Among 15 sheets that contain oxygen, the goal is an electron affinity of 5.713 eV, within 0.100 eV. Candidates are calculated individually with HSE06@PBE using GPAW 26.7.0. For the structures themselves, a relaxation with PBE+D3(BJ) was done first, and these calculations start from it.

For each candidate we already have the band gap from earlier calculations:

```
candidate,form,band gap (eV)
CdBiClO2,2 layers,4.07
LaBiS2O,single layer,1.28
Hg3B2O6,single layer,5.15
Ge2CO2,5 layers,2.80
In2Cd2O5,single layer,1.92
NbIBrO,2 layers,1.60
ZrMo2O8,2 layers,5.04
ZnWO4,single layer,5.47
MgH2O2,2 layers,5.03
CdMoTeO6,single layer,4.63
Si2CO2,single layer,3.95
SnO2,2 layers,3.77
LiIO4,single layer,4.67
WMoO4,2 layers,1.76
HfO2,2 layers,6.55
```

For sheets that contain oxygen, earlier results show that those with a larger band gap mostly have a smaller electron affinity. That helps decide which candidate to try next. The first candidate, Si2CO2, gives 3.977 eV. Too low, so the next choice is In2Cd2O5, whose band gap is smaller at 1.92 eV. The result is 6.956 eV. Drawing a straight line through the last two points, the target corresponds to a band gap near 2.77 eV. The nearest remaining crystal is Ge2CO2 (2.80 eV), which gives 5.663 eV. This crystal matches the target within tolerance, which ends the search.